I looked for the pressure that brings the lattice parameter a of Ga2InB3N6 (P3m1) to 2.953 Å, within 0.002 Å, using PBE in VASP. We can only run at 0, 1.5, 3 and 4.5 GPa, which means the closest match among those is the best we can report.

The first run, at 0 GPa, gives 2.958 Å. The value so far is too high. Since pressure usually shortens the lattice parameters, the next setting to try is 1.5 GPa, which gave 2.949 Å. The target of 2.953 Å falls between the results for 0 GPa and 1.5 GPa, two neighbouring settings, yet neither one is close enough. 1.5 GPa comes nearest at 2.949 Å. Interpolating linearly between them puts the target at roughly 0.8 GPa.